At what biaxial strain in the (110) plane is the mean nearest-neighbour distance of Al3AsP2 (I-4m2) 2.4051 Å, to within 0.0008 Å? We find out with PET-OMat-S calculations in UPET 0.3.1. Runs are possible only at -0.5, 0, +0.5 and +1 %.

At +1 %, the first result is 2.4149 Å. With the value too high, the search turns to +0.5 %, because stretching a crystal usually moves its atoms apart. The run gives 2.4107 Å. By a straight line through the two latest runs, the target falls at about -0.17 %. The closest setting, 0 %, yields 2.4066 Å. The change points the right way but falls short. We continue to -0.5 % and get 2.4024 Å. -0.5 % and 0 % sit next to each other in the list of settings. Their results enclose 2.4051 Å, but each misses it by more than the tolerance. The search stops here with 0 % as the closest, at 2.4066 Å. A straight line between the two points crosses the target near -0.18 %.

The following table gives every run, in the order it was made.

| strain (%) | mean nearest-neighbour distance (Å) |
|---|---|
| 1 | 2.4149 |
| 0.5 | 2.4107 |
| 0 | 2.4066 |
| -0.5 | 2.4024 |